For Al3Cu3Ag2 (C2/m), the aim is a volume per atom of 13.55 Å³, within 0.03 Å³, and the quantity to be varied is the pressure. The calculations were carried out at the PBEsol level in SIESTA. Calculations are, however, available only at 0, 2, 4 and 6 GPa, so the answer must be drawn from these settings alone.

The first run, at 0 GPa, gives 14.15 Å³. Because pressure lowers the volume per atom, a value that is too high indicates which side of the range to explore. The next run, at 2 GPa, yields 13.93 Å³.

Taking the last two results to lie on a straight line gives an estimate of about 5.5 GPa, and the run is made at the nearest available setting, 6 GPa. It gives 13.56 Å³. As this is within the tolerance of the target, the search is complete, having required three runs in all.